The target is an ionisation energy of 5.9 eV, within 0.1 eV, and the candidates are 12 films with (11-20) faces. Calculations with PBEsol in VASP are run for one of them at a time. The structures used here were not relaxed with the same method. They had been relaxed earlier with LDA.

The table below gives the band gap of the candidates, as found in earlier calculations.

| candidate | crystal structure | film | band gap (eV) |
|---|---|---|---|
| AlGaInAs3(11-20) | P3m1 | 8.1 Å | 1.021 |
| Zn3Cd2Se2S3(11-20) | R3m | 7.9 Å | 2.101 |
| Si3Ge(11-20) | P3m1 | 3.8 Å, H-capped | 2.869 |
| InGaZnO4(11-20) | R3m | 8.2 Å | 1.466 |
| Ba2PCl(11-20) | R-3m | 11.4 Å | 0.730 |
| Cd2TeSe(11-20) | P3m1 | 8.8 Å | 1.604 |
| GaInN2(11-20) | P3m1 | 10.0 Å | 0.775 |
| Si2Ge3Sn(11-20) | P3m1 | 8.0 Å, H-capped | 1.091 |
| Hg2TeSe(11-20) | P3m1 | 8.8 Å | 0.790 |
| Al2SbAs(11-20) | R3m | 14.6 Å | 0.409 |
| ScInCdO4(11-20) | R3m | 8.5 Å | 1.637 |
| AlB3As2P2(11-20) | R3m | 8.5 Å | 0.317 |

We are guided by earlier results for films with (11-20) faces, in which those with a larger band gap mostly show a higher ionisation energy.

The search begins with GaInN2(11-20), whose ionisation energy turns out to be 5.3 eV.

That is too low, so we turn to a crystal with a larger band gap: InGaZnO4(11-20), whose band gap is 1.466 eV. It gives 6.0 eV.

This is the crystal we were looking for, and the search ends here.